The question is at which biaxial strain in the (100) plane the volume per atom of NiSi (Pnma) reaches 12.18 Å³, within 0.01 Å³. Calculations with PBE in GPAW answer it. No settings other than -1.5, -1, -0.5 and 0 % were accessible to the calculations.

The search starts at 0 %, which gives 12.26 Å³. The result is too high, and because stretching a crystal usually gives it more volume, the search moves to -0.5 %, where the value is 12.18 Å³. This lies within the tolerance, and the search ends after two runs.